Which of 10 crystals of two elements has a maximum zone-centre phonon frequency without LO shift of 793.06 cm⁻¹, within 20.00 cm⁻¹? The maximum zone-centre phonon frequency without LO shift is calculated with SevenNet-0 in SevenNet 0.13.0, one candidate at a time.

Earlier calculations give the mean nearest-neighbour distance of each candidate, listed below.

| candidate | structure | mean nearest-neighbour distance (Å) |
|---|---|---|
| CoS | NiAs type | 2.3227 |
| SnO2 | Pbcn | 2.0661 |
| ZnS | zinc blende | 2.3604 |
| Co3Pd | Imm2 | 2.5124 |
| TaW2 | Fmmm | 2.7175 |
| Co4B3 | C2/c | 1.9857 |
| CoRh | WC type | 2.5743 |
| TiO2 | Pbca | 1.8859 |
| TiN | zinc blende | 1.9944 |
| VS | NiAs type | 2.3853 |

In earlier results for crystals of two elements, those whose mean nearest-neighbour distance is larger mostly have a lower maximum zone-centre phonon frequency without LO shift. The selection follows this rule, restricted to crystals of two elements.

The first candidate is SnO2, with a maximum zone-centre phonon frequency without LO shift of 691.15 cm⁻¹. The result falls short of the target. Next is TiO2, whose mean nearest-neighbour distance is smaller at 1.8859 Å, and it gives 799.49 cm⁻¹. This crystal is the one sought, and the search ends after two runs.